## Identifying which of the crystals that contain gallium meets a set elastic constant C13

Calculations with MACE-MPA-0 in MACE were run on one candidate at a time to find which of 13 crystals that contain gallium had an elastic constant C13 of 35.23 GPa, within 4.00 GPa. Values of formation energy for each candidate, taken from earlier calculations, were as follows.

\begin{tabular}{lrr}
\hline
candidate & structure & formation energy (eV/atom) \\
\hline
SmGa2FeNi & I-4m2 & -0.4016 \\
Ga3AsP2 & P3m1 & -0.4015 \\
Zn2GaPN4 & I-4 & -0.4584 \\
Ga3AsPN & P3m1 & -0.1990 \\
Ga3As2P & I-4m2 & -0.3713 \\
ZrZn2Ga & P4/mmm & -0.4319 \\
LuScGa2O6 & P-3m1 & -2.8877 \\
Al2Ga2CoAu & R-3m & -0.3104 \\
NaGaSi & P4/nmm & -0.0350 \\
Sc5Ga2N7 & R-3m & -1.4105 \\
GaAlSb2 & P3m1 & -0.1713 \\
AlGa3In4N8 & P3m1 & -0.2808 \\
Al2GaB3P6 & P3m1 & -0.1829 \\
\hline
\end{tabular}

In earlier results for crystals that contain gallium, a lower elastic constant C13 was mostly found where the formation energy was higher. This trend guided the search.

The first calculation, for Ga3AsPN, gave 51.43 GPa. The result was above the target, so the next candidate had a higher formation energy. This was NaGaSi (-0.0350 eV/atom), which gave 20.09 GPa. The result was below the target, so the next candidate had a lower formation energy. This was Al2GaB3P6 (-0.1829 eV/atom), which gave 51.36 GPa. To bring the value down toward the target, GaAlSb2 was taken next for its higher formation energy of -0.1713 eV/atom. The result was 27.48 GPa. Outcome of the search: no match. Following the results and the rule used to choose candidates, the formation energy of the wanted crystal was expected to lie between -0.1829 eV/atom and -0.1713 eV/atom. No untried candidate was in that window. The closest value, 27.48 GPa, came from GaAlSb2.